The task is to find, among 13 crystals of three elements, a crystal with a Debye temperature of 211.36 K, within 30.00 K. Each candidate is calculated in turn with MACE-MPA-0 in MACE.

For each candidate, the mean nearest-neighbour distance is known from earlier calculations and appears below.

```
candidate,structure,mean nearest-neighbour distance (Å)
MgSiO3,R32,1.854
NbSi4C5,R3m,1.926
MgSiN2,P3m1,1.792
Zr3GeO8,C2/m,2.006
Fe3Co2Pt,P4/mmm,2.533
NaGa6Pd,P4/mmm,2.661
Mg3Zn5Te8,Pm,2.713
Co3CuTe4,P2/m,2.628
Sc4AlN5,R-3m,2.207
BaSr2O3,Cmcm,2.591
LuAlSe3,C2/m,2.583
GaBP2,P-4m2,2.105
Zr2MoN3,I4/mmm,2.225
```

Among crystals of three elements, a larger mean nearest-neighbour distance has mostly gone with a lower Debye temperature in earlier results, which helps us decide what to try.

1. For MgSiO3, the first candidate, we obtain 893.19 K.
2. With the result above the target, the next choice is Mg3Zn5Te8, which has a larger mean nearest-neighbour distance of 2.713 Å. Its result is 203.57 K.

That matches the target of 211.36 K, so this is the crystal we were looking for, found after two runs.